Among 11 crystals of space group P2 that contain silicon, which one has a formation energy of -0.5065 eV/atom (within 0.0700 eV/atom)? We compute candidates singly with PBE in VASP. We start from the mean nearest-neighbour distance of the candidates, which earlier calculations provide and the following table shows.

| candidate | mean nearest-neighbour distance (Å) |
|---|---|
| ZrHfTiMoSi8 | 2.561 |
| HfNbSi2O8 | 1.837 |
| TiSiCO6 | 1.514 |
| ZrSiGePbO8 | 1.903 |
| SiSnSe4 | 2.388 |
| SiSnCO6 | 1.531 |
| SnSiO4 | 1.728 |
| SiGePbO6 | 1.720 |
| Hf2TiMoSi8 | 2.559 |
| HfSiGeSnO8 | 1.889 |
| SiGe2PbO8 | 1.854 |

Among crystals of space group P2 that contain silicon, a larger mean nearest-neighbour distance mostly goes with a higher formation energy, according to earlier results. This guides our choice of candidates. SiGePbO6 comes first. Its formation energy is -1.5899 eV/atom. That is too low, so we take a crystal with a larger mean nearest-neighbour distance: Hf2TiMoSi8, with 2.559 Å. It gives -0.4870 eV/atom. This meets the target -0.5065 eV/atom, so this crystal is the one we look for. The search ends after two runs.